The goal is a volume per atom of 11.712 Å³ for WN (wurtzite), within 0.030 Å³. We vary the biaxial strain in the (0001) plane and calculate each setting with PET-OMAD-S in UPET 0.3.1. We pick the answer from 0, +1.5, +3 and +4.5 %, because those are the only settings we can run.

The first run, at 0 %, gives 11.493 Å³. So far the result is too low. We know that stretching a crystal usually gives it more volume, so the next run uses +3 % and gives 11.903 Å³. From the last two runs, a linear estimate gives about +1.6 %. The nearest setting we can use is +1.5 %, and it gives 11.706 Å³. That is close enough to the target of 11.712 Å³, and the search ends.